**Adjusting strain along [010] under uniaxial stress to obtain a given minimum direct gap for SrSnO3 (Imma)**

At which strain along [010] under uniaxial stress does the minimum direct gap of SrSnO3 (Imma) reach 1.813 eV, within 0.009 eV? Calculations with LDA (VWN) in FLEUR are used to answer this. Geometries were taken from an earlier relaxation with HSE06. Calculations are available at 0, +1.2, +2.4 and +3.6 % and at no other settings.

A first calculation is made at 0 % and returns 1.878 eV. Too high a value from the first run, made at the end of the available range, leaves only one direction open. The next run therefore uses +1.2 % and gives 1.817 eV. Here the result agrees with the target of 1.813 eV to within the tolerance, and the search closes after two runs.